**Searching among crystals of space group P-6m2 for a chosen volume per atom**

Which of 12 crystals of space group P-6m2 has a volume per atom of 27.6 Å³, within 1.0 Å³? To answer this, the volume per atom of one candidate after another is calculated with PBE in VASP 6.6.1.

The table below gives the known mean atomic mass of every candidate.

| candidate | mean atomic mass (u) |
|---|---|
| Be2CdS2 | 38.9 |
| SnPb2O3 | 96.9 |
| Ti5N2O3 | 31.5 |
| NaLiB2 | 12.9 |
| Sc5Al | 42.0 |
| LiSi3N2 | 19.9 |
| AlH6 | 4.7 |
| La2Ta | 152.9 |
| In2S | 87.2 |
| K2HBr | 39.8 |
| CdBr3 | 88.0 |
| CsZn4Mo | 81.7 |

Previous work on crystals of space group P-6m2 indicates that a higher mean atomic mass usually accompanies a larger volume per atom. This relation helps decide which candidate to try next.

The first calculation, for In2S, yields a volume per atom of 34.0 Å³.

To bring the value down toward the target, we move to a lower mean atomic mass with CsZn4Mo, whose mean atomic mass is 81.7 u. Its result is 27.3 Å³.

Its result matches the target of 27.6 Å³ within the tolerance, so the search stops after two runs with this crystal.